For 15 crystals of space group Cm that contain nitrogen, the Debye temperature is not yet known. The crystal that reaches 720 K, within 20 K, is located by calculating the candidates successively with PET-OMAD-S in UPET. As a guide, the table below gives the mean atomic mass, which is known for every candidate:

\begin{tabular}{lr}
\hline
candidate & mean atomic mass (u) \\
\hline
YSc2AlGaIn3N8 & 45.8 \\
B4PN3 & 14.5 \\
YScAl4N6 & 27.2 \\
Mg2Be4PN3 & 15.8 \\
ScAl2InN4 & 33.7 \\
Zr3Nb3CN5 & 52.9 \\
Zr2AlWN4 & 56.2 \\
InTlN2 & 86.8 \\
MgHfAl4N6 & 32.9 \\
Zr2Hf3C2N3 & 78.4 \\
InAlN2 & 42.5 \\
NaLiSi2Ge2N6 & 26.3 \\
GaIn3AsN3 & 66.4 \\
YScB4N6 & 21.8 \\
Y3Sc4N7 & 38.9 \\
\hline
\end{tabular}

Among crystals of space group Cm that contain nitrogen, a higher mean atomic mass has generally gone together with a lower Debye temperature in earlier results, and the search makes use of this.

1. For YScB4N6, the first candidate, the calculation yields 796 K.
2. The value lies above the target. The search therefore turns to YScAl4N6, whose mean atomic mass of 27.2 u is higher, and obtains 657 K.
3. On a linear estimate from the two most recent results, the target corresponds to a mean atomic mass near 24.8 u. The closest remaining candidate is NaLiSi2Ge2N6, at 26.3 u. Its result is 715 K.

Since this result is within the tolerance, the crystal in question is the one looked for.